Searching crystals that contain copper for a target maximum zone-centre phonon frequency without LO shift

Which of 9 crystals that contain copper has a maximum zone-centre phonon frequency without LO shift of 596.4 cm⁻¹, within 10.0 cm⁻¹? We calculate the maximum zone-centre phonon frequency without LO shift candidate by candidate with MACE-MPA-0 in MACE. Before the search starts, we list the mean nearest-neighbour distance of each candidate from earlier calculations.

| candidate | mean nearest-neighbour distance (Å) |
|---|---|
| LiCuPt2O6 (R32) | 1.8994 |
| Cu3HgC (Pm-3m) | 2.1662 |
| Cu5W (P6_322) | 2.5860 |
| MgCuS2 (P-6m2) | 2.3612 |
| AlCu9Pt2 (P4/mmm) | 2.6074 |
| Al4Ni3Cu3Ag2 (P3m1) | 2.4806 |
| TaCo3CuW (R3m) | 2.4925 |
| Zr5CuPb3 (P6_3/mcm) | 2.8808 |
| LaCuO2 (R-3m) | 1.9747 |

Among crystals that contain copper, a larger mean nearest-neighbour distance has mostly gone together with a lower maximum zone-centre phonon frequency without LO shift in earlier results, and the search makes use of this.

Candidate one is Cu3HgC, which yields 427.9 cm⁻¹. To raise the result, we pick LiCuPt2O6, whose mean nearest-neighbour distance is smaller at 1.8994 Å. The calculation gives 592.6 cm⁻¹. The result lies within the tolerance. We take this crystal as the answer and end the search.